## Identifying, among crystals that contain lead, a crystal with a given minimum direct gap

Among 15 crystals that contain lead, a crystal with a minimum direct gap of 2.76 eV, within 0.10 eV, was sought by calculating the minimum direct gap of one candidate after another with r2SCAN in GPAW.

For each candidate, the volume per atom had already been calculated. These values are as follows.

| candidate | structure | volume per atom (Å³) |
|---|---|---|
| PbSe | rock salt | 29.36 |
| SnPbO3 | P4mm | 13.65 |
| ScTaPb2O6 | Amm2 | 13.84 |
| Ti2GePbO6 | P4mm | 13.25 |
| In2Pb2O5 | Ima2 | 16.23 |
| SrPt2PbO6 | P-6m2 | 14.16 |
| PbS | rock salt | 26.56 |
| CsKPbH6O6 | R3 | 12.13 |
| ZnPb2Te2Se | P3m1 | 31.30 |
| Zr2HfPb3Se9 | P3m1 | 29.88 |
| CdPbSe2 | P-4m2 | 33.96 |
| Cs2PbCl6 | Fm-3m | 32.41 |
| Hf2SnPbO6 | Amm2 | 14.32 |
| ZnPbSeS | Pmm2 | 28.12 |
| Ba2TiPbO6 | Fm-3m | 14.19 |

Among crystals that contain lead, a larger volume per atom has in earlier results mostly gone with a smaller minimum direct gap, which served as a guide in choosing the next candidate.

For SrPt2PbO6, the first crystal calculated, the minimum direct gap is 1.82 eV.

The result lies below the target, and the search moves to a smaller volume per atom. For CsKPbH6O6 (12.13 Å³) the calculation yields 2.88 eV.

Drawing a straight line through the last two points suggests a volume per atom of roughly 12.36 Å³, and Ti2GePbO6, at 13.25 Å³, is the closest candidate left. Its value is 2.70 eV.

Its result meets the target of 2.76 eV within the tolerance, which identifies it as the crystal sought.